Search among 15 crystals that contain tungsten for a density of 8.16 g/cm³, within 0.40 g/cm³. Each candidate is calculated separately with LDA, using SIESTA.

The following table lists the mean atomic mass of the candidates, which is known beforehand.

| candidate | mean atomic mass (u) |
|---|---|
| Ta5NbW6 (Cm) | 175 |
| Ti2NbWO8 (Pm) | 42 |
| TaWSn2S8 (P3m1) | 72 |
| TaWSeS3 (P3m1) | 90 |
| WTeS (R3m) | 114 |
| WMo3Se8 (P-6m2) | 92 |
| NbW2CN2 (Cm) | 83 |
| Hf2VWC4 (C2/m) | 80 |
| W2TeS3 (C2/m) | 99 |
| BaSrW2O8 (I-4) | 60 |
| NbWSi2Ge2 (C2/m) | 80 |
| Ta2NbW3 (Amm2) | 168 |
| CrW3O12 (Cm) | 50 |
| TaRu2W (Pmmm) | 142 |
| WSeS (P3m1) | 98 |

In earlier results for crystals that contain tungsten, the mean atomic mass and the density mostly rise together: a higher mean atomic mass, a higher density. This trend guides the search among the candidates.

The first candidate is Ti2NbWO8. Its density comes out at 6.50 g/cm³.

Too low. Next is a crystal with a higher mean atomic mass, namely BaSrW2O8 (60 u), which gives 6.71 g/cm³.

Too low, so a higher mean atomic mass is chosen: TaWSn2S8, at 72 u. Result: 6.20 g/cm³.

The result for TaWSn2S8 moved away from the target, against the rule of thumb. The mean atomic mass is therefore not all that counts. The search continues. To raise the result, TaWSeS3 is taken next, with a higher mean atomic mass of 90 u. It gives 8.19 g/cm³.

This is the crystal that was looked for. The search took four runs.